### Thickness of a film with (010) faces as a control parameter for the density of states near the Fermi level of TiW (Cmmm)

At which thickness of a film with (010) faces does the density of states near the Fermi level of TiW (Cmmm) come to 1.31 states/eV per atom, within 0.03 states/eV per atom? This is determined from r2SCAN calculations carried out in the unnamed plane-wave code. Calculations can be carried out only at 4.5, 6.8, 9 and 11.3 Å.

The first run, at 6.8 Å, gives 1.57 states/eV per atom. As the result is too high and its dependence on the setting is not yet known, a second run follows at 4.5 Å, which yields 1.82 states/eV per atom.

As the previous step increased the distance from the target, the next run is made at 11.3 Å, on the opposite side, with the result 1.30 states/eV per atom. The result is within the tolerance, so the search is complete after three runs.